# The Fermi velocity of Ce3Ga (Cu3Au type) as a function of pressure

This section determines the pressure at which the Fermi velocity of Ce3Ga (Cu3Au type) reaches 1.528 ×10⁵ m/s, within 0.004 ×10⁵ m/s. The answer is obtained from LDA calculations in VASP. The available runs are restricted to the settings 0, 0.5, 1, 1.5 and 2 GPa.

A first calculation at 1 GPa gives 1.519 ×10⁵ m/s.

The value is too low, but one run alone does not indicate the direction of change, so a second run follows at 1.5 GPa, giving 1.541 ×10⁵ m/s. No available setting reproduces the target of 1.528 ×10⁵ m/s within the tolerance. It lies between the results for the neighbouring settings 1 GPa and 1.5 GPa, of which 1 GPa is closer, with 1.519 ×10⁵ m/s. Linear interpolation between the two gives about 1.20 GPa.